Here the goal is a mean nearest-neighbour distance of 2.679 Å, to within 0.030 Å, among 11 crystals that contain zinc. I did the calculations one by one with PBEsol in GPAW 26.7.0. Here are the candidates with their known mean atomic mass:

```
candidate     structure  mean atomic mass (u)
ZnAu          CsCl type                   131
MgZn2CdSn2O8       C2/m                    45
ZnSO4             F-43m                    27
ZnCoO2             P3m1                    39
LiZnAl             P4mm                    33
ZnCo            WC type                    62
Zn2CrGe2           Imm2                    66
MgZn7O8           Fm-3m                    38
MgZn4CdO6            R3                    41
LiZn3Ag4          Im-3m                    79
Zn2Ga5Ge           P3m1                    69
```

For crystals that contain zinc, earlier results show that those with a higher mean atomic mass mostly have a larger mean nearest-neighbour distance, so I used that to guide the choice. The first run, on ZnCo, gives 2.531 Å. To bring the value up, Zn2Ga5Ge is chosen for its higher mean atomic mass (69 u). Result: 2.552 Å. The value is too low, so LiZn3Ag4 is tried next for its higher mean atomic mass of 79 u. It gives 2.691 Å. That matches 2.679 Å, so this is the crystal I was after, found in three runs.